# Searching crystals of four elements for a crystal with the effective hole mass I need

The aim is to find, among 12 crystals of four elements, a crystal whose effective hole mass is 0.977 mₑ to within 0.080 mₑ. Each candidate is calculated in turn with LDA using VASP. The crystal structures were relaxed beforehand with PBEsol. The candidates and their band gaps, as obtained in earlier calculations, are as follows:

```
candidate,structure,band gap (eV)
Li4TaNb3O12,R3,3.4
Sr2HfSnO6,P4/m,3.5
Sc2Al3InN6,P31m,2.7
AlInCdTe4,I-4,1.1
AlGa2In2P5,Imm2,1.1
NaLaHf2O6,I-42m,3.9
MgZn3Hg2S6,Cm,0.8
Cs2Pb2Br3Cl3,Fmmm,1.4
RbK2BiCl6,Fm-3m,3.5
AlIn2AsP2,P3m1,0.6
TlHClF,Ima2,2.6
AlGa3In2N6,P31m,1.3
```

The choice of candidates is guided by earlier results for crystals of four elements, in which a larger band gap has mostly gone together with a larger effective hole mass.

For the first candidate, AlInCdTe4, the calculated effective hole mass is 0.215 mₑ.

The value falls short, so the next choice is TlHClF, whose band gap of 2.6 eV is larger. Its result is 0.946 mₑ.

This crystal fits the requirement, so no further candidates need to be checked.